The task is to find the thickness of a film with (0001) faces that brings the minimum direct gap of MgSiO3 (R-3) to 4.16 eV, within 0.02 eV, using PBE in Quantum ESPRESSO. Our options for the calculation are 4.6, 9.1, 13.7 and 18.3 Å. Any answer has to be one of these.

Starting with 4.6 Å, the result is 3.36 eV. Look at where we started: an end of the range, and the value was already too low. Only one direction is left, so we go to 9.1 Å, which gives 4.12 eV. We moved toward the target but fell short. Continuing in the same direction to 18.3 Å gives 4.17 eV. Here the result is inside the tolerance, and the search is done after three runs.